For LiAg3Pd2H4 (Amm2), I searched for the strain along [100] under uniaxial stress that gives a volume per atom of 11.27 Å³ within 0.01 Å³, using calculations with PET-MAD-S 1.6 in UPET 0.3.1. The settings available to me were -1, 0, +1 and +2 %, and no others.

I started at 0 % and got 11.17 Å³. The value so far was too low. Since stretching a crystal usually gives it more volume, I moved to +1 %, which gave 11.23 Å³. From a linear estimate based on the last two runs, the target should be at about +1.7 %. I ran the closest available setting, +2 %, and got 11.28 Å³. The result is within the tolerance, which ended the search after three runs.